### Screening crystals that contain hafnium by volume per atom

Among 11 crystals that contain hafnium, we look for a volume per atom of 18.2 Å³, with a tolerance of 0.3 Å³. The volume per atom is calculated with SevenNet-0 in SevenNet, one crystal after another. We already know the mean atomic mass of all candidates. It is listed here.

| candidate | mean atomic mass (u) |
|---|---|
| HfTiCd2O6 (I4/m) | 55 |
| HfZnO3 (R3c) | 58 |
| Li6Hf2Se7 (C2/c) | 63 |
| Hf2NiPtGe2 (R3m) | 126 |
| Li6Hf2O7 (C2/c) | 34 |
| Hf2Ti3C2N3 (Cm) | 57 |
| SrHfTi2O6 (R32) | 46 |
| Hf3GeO8 (C2/m) | 61 |
| Ba2SrHf3O9 (P4/mmm) | 69 |
| HfTa2Si6 (C222) | 79 |
| HfRuSn2O6 (C2/m) | 61 |

Earlier work on crystals that contain hafnium shows that their volumes per atom mostly grow with their mean atomic masses, so the mean atomic mass of a candidate is a fair guide to its volume per atom. Our first choice is Ba2SrHf3O9, with a result of 14.6 Å³. The result is below the target. Next is HfTa2Si6, with a higher mean atomic mass of 79 u, which gives 15.1 Å³. Since the value is too low, we move to Hf2NiPtGe2, which has a higher mean atomic mass (126 u). The result is 18.2 Å³. This is the crystal we were after, which ends the search after three runs.